## Screening crystals that contain calcium by formation energy

This part looks for a crystal among 8 crystals that contain calcium whose formation energy is −0.7770 eV/atom, with a tolerance of 0.1000 eV/atom. Candidates are calculated one after the other with PBE, using CP2K. The table below lists the known mean atomic mass for each of the candidates.

| candidate | structure | mean atomic mass (u) |
|---|---|---|
| CaZrSb2 | R-3m | 93.7 |
| BaCaHf2O6 | Fm-3m | 63.0 |
| Ca2VGeO6 | P4/mmm | 30.0 |
| BaCaZr2O6 | Fm-3m | 45.6 |
| CaOsO3 | I4/mcm | 55.7 |
| CaHfPd4P4 | C2/m | 76.8 |
| Ca2Hg2SeC | P-6 | 95.4 |
| Ca2TiGeO6 | P4/mmm | 29.7 |

For crystals that contain calcium, previous calculations suggest that a higher mean atomic mass usually goes together with a higher formation energy. The search made use of this trend. Starting with Ca2VGeO6, the formation energy comes out as −2.3881 eV/atom. The value is too low. The next choice is therefore BaCaHf2O6, which has a higher mean atomic mass of 63.0 u, and its result is −3.3687 eV/atom. Here the rule of thumb fails, because the result for BaCaHf2O6 moved away from the target. The mean atomic mass alone does not decide the outcome, so the search continues. Since the result is below the target, a crystal with a higher mean atomic mass is chosen next. This is Ca2Hg2SeC, whose mean atomic mass is 95.4 u, and it gives −0.0900 eV/atom. A linear estimate points to a mean atomic mass of about 88.6 u. Among the remaining crystals, CaZrSb2 is closest (93.7 u). For it, −0.8241 eV/atom is found. This matches the target of −0.7770 eV/atom within the tolerance, so the search among the crystals ends here.